Target: formation energy of −2.8858 eV/atom (tolerance 0.1000 eV/atom). Candidates: 12 crystals of space group C2/c. Method: PBEsol, VASP, one candidate per run. Table: volume per atom per candidate, from earlier calculations.

| candidate | volume per atom (Å³) |
|---|---|
| In2CuSn2 | 22.88 |
| Cd2HgF6 | 13.47 |
| NaLiNb2O6 | 13.08 |
| NaLiV2O6 | 13.47 |
| YSc2In2N5 | 12.40 |
| BeCd2 | 16.80 |
| AlInSe2 | 25.15 |
| Al2Ga | 16.51 |
| AlAgW2O8 | 11.14 |
| Ta2O5 | 12.00 |
| Au2GeO2 | 15.60 |
| Al2Si2O7 | 10.61 |

Earlier results for crystals of space group C2/c show that those with a larger volume per atom mostly have a higher formation energy. This guides the choice of candidates.

1. First calculated: NaLiV2O6, with a formation energy of −2.3873 eV/atom.
2. Above target. A candidate with a smaller volume per atom is taken: Ta2O5, volume per atom = 12.00 Å³, giving −2.9110 eV/atom.

This crystal fits the search, which ends after two runs.